This search covers 10 crystals that contain lead. The target band gap is 2.10 eV, with a tolerance of 0.08 eV. One candidate at a time is calculated with PBEsol+D3(BJ), using GPAW. The structures used here were not relaxed with the same method. Their relaxation had been done with PBE+D3(BJ). We know the mean atomic mass of each candidate in advance. The table shows these values.

| candidate | structure | mean atomic mass (u) |
|---|---|---|
| CdPb3O4 | P4mm | 99.8 |
| SnPbSb2 | R3m | 142.4 |
| Sn3PbI8 | P-3m1 | 131.5 |
| SnPbSbP | R3m | 119.7 |
| GePbCS | P3m1 | 81.0 |
| PbI2 | P6_3mc | 153.7 |
| PbI2 | CdI2 type | 153.7 |
| SnPb3I8 | P-3m1 | 146.3 |
| SnPbI4 | P2/m | 138.9 |
| SnPbP2 | R3m | 97.0 |

Earlier results for crystals that contain lead show a pattern. Those with a higher mean atomic mass mostly have a larger band gap. This guides our choice among them.

First, SnPbSbP is calculated. Its band gap is 0.32 eV. The result is too low. The search moves to a higher mean atomic mass. The next candidate is PbI2 (P6_3mc), at 153.7 u. It yields 2.07 eV. This value is close enough to 2.10 eV. The search is complete after two runs.